Target: a volume per atom of 9.9 Å³, within 0.6 Å³, for one of 11 crystals that contain germanium. Calculations are done one at a time with LDA in VASP.

Listed below is the mean atomic mass of every candidate, known in advance.

| candidate | structure | mean atomic mass (u) |
|---|---|---|
| CsGe3P3 | Pmc2_1 | 63 |
| Zn4Si3GeSb8 | P-4 | 87 |
| GeC | wurtzite | 42 |
| Si7Ge3SnC5 | Cm | 37 |
| Ga2Ge2O5 | P-3m1 | 41 |
| Mg4SiGe | P4/mmm | 33 |
| TiGeO4 | Pmn2_1 | 31 |
| Li6Zn2Pt6GeSn | Fmm2 | 96 |
| Si7Ge7SnC | R3m | 52 |
| Ge5Te2S3 | I4/mmm | 71 |
| Si3GeSnC3 | P3m1 | 39 |

Among crystals that contain germanium, a higher mean atomic mass mostly goes with a larger volume per atom, according to earlier results. The choice follows this.

Beginning with Li6Zn2Pt6GeSn gives 13.9 Å³. To bring the value down, Zn4Si3GeSb8 is chosen (mean atomic mass 87 u, lower). Result: 26.8 Å³. For Zn4Si3GeSb8 the value went the wrong way. The mean atomic mass alone does not decide the outcome. Since the value is too high, a crystal with a lower mean atomic mass is chosen next. This is TiGeO4, with 31 u, and it gives 9.7 Å³. This crystal fits the target, and the search ends after three runs.